Volume per atom of AlGa3P4 (P3m1) as a function of strain along [0001] under uniaxial stress

The aim of this series of runs is to find the strain along [0001] under uniaxial stress at which the volume per atom of AlGa3P4 (P3m1) reaches 20.724 Å³, within 0.020 Å³. Each run is a MACE-MPA-0 calculation in MACE 0.3.16. The settings available for runs are -2, -1, 0, +1 and +2 %, and each run uses exactly one of them.

At -1 %, the starting point, the calculation yields 20.845 Å³.

The value so far was too high, and since stretching a crystal usually gives it more volume, the search moved to -2 %, which gave 20.725 Å³.

That result lies close enough to the target of 20.724 Å³, and no further runs were needed.